Tuning the mean nearest-neighbour distance of CuPd (CsCl type) through the pressure

At which pressure does the mean nearest-neighbour distance of CuPd (CsCl type) reach 2.47 Å, within 0.01 Å? We answer this with calculations using MEAM in LAMMPS. Only a fixed set of settings is available. These are 0, 5, 10 and 20 GPa.

We start at 0 GPa. The result is 2.55 Å. The last result was too high. The next step follows from the fact that pressure usually brings the atoms closer together. We therefore try 10 GPa. The run gives 2.50 Å. By a straight line through the last two points, the target lies at about 16.0 GPa. We run at 20 GPa, the nearest setting. This gives 2.47 Å. This result matches 2.47 Å within the tolerance. So the search is complete.

The following table summarizes each run from the steps above. Rows appear in the order of the calculations.

| pressure (GPa) | mean nearest-neighbour distance (Å) |
|---|---|
| 0 | 2.55 |
| 10 | 2.50 |
| 20 | 2.47 |